### Which share of Pb replaced by Sn gives Pb (fcc) the mean nearest-neighbour distance we want?

Using LDA in GPAW, I look for the share of Pb replaced by Sn at which the mean nearest-neighbour distance of Pb (fcc) equals 3.4142 Å, within 0.0070 Å. I can only run the calculations at 0, 25, 50, 75 and 100 %, so the answer must be picked from these settings.

I begin with 50 %, which yields 3.3794 Å. Too low, but from one point I do not know which way to move. A second run at 0 % gives 3.4452 Å. Drawing a straight line through the last two results, I expect the target near 24 %. I run the closest available setting, 25 %, and get 3.4151 Å. This is within the tolerance of the target, so I stop here after three runs.